This search goes through 10 films that contain bromine looking for a surface energy of 0.31 J/m², within 0.02 J/m². We run SevenNet-l3i5 in SevenNet 0.13.0 on one candidate at a time.

We already have the mean nearest-neighbour distance for all candidates from earlier work, as follows.

```
candidate        crystal structure    film  mean nearest-neighbour distance (Å)
K3BrCl2(001)                  Immm  13.8 Å                                 3.17
ScV2BrN2(11-20)              P-6m2   7.8 Å                                 2.09
Ca2BrN(11-20)                 R-3m   7.3 Å                                 2.46
CsIBr2(10-10)                 R-3m  11.1 Å                                 2.97
TiBrCl(100)                 P4/nmm   6.9 Å                                 2.55
Ti2PBr(11-20)                P-6m2  10.1 Å                                 2.51
SrCaPBr(110)                P4/mmm   6.1 Å                                 2.94
KAgBr2(10-10)                P-3m1   7.3 Å                                 2.97
TlBr(001)                rock salt   6.8 Å                                 3.13
AgBr(001)                rock salt  14.6 Å                                 2.88
```

Previous calculations on films that contain bromine show a pattern: where the mean nearest-neighbour distance is larger, the surface energy is mostly lower. This steers our choice.

Starting with KAgBr2(10-10), we get a surface energy of 0.08 J/m². Too low. Going to a smaller mean nearest-neighbour distance, we tried AgBr(001) (2.88 Å) and got 0.10 J/m². The value is too low, so we went for TiBrCl(100), which has a smaller mean nearest-neighbour distance of 2.55 Å. It gives −0.07 J/m². For TiBrCl(100) the result moved away from the target, which shows that the mean nearest-neighbour distance alone does not settle it. The search continues. Since we fell short, the next candidate is ScV2BrN2(11-20), whose mean nearest-neighbour distance is smaller at 2.09 Å. It comes out at 0.31 J/m². With that, we have found the crystal we wanted, and no further candidates need checking.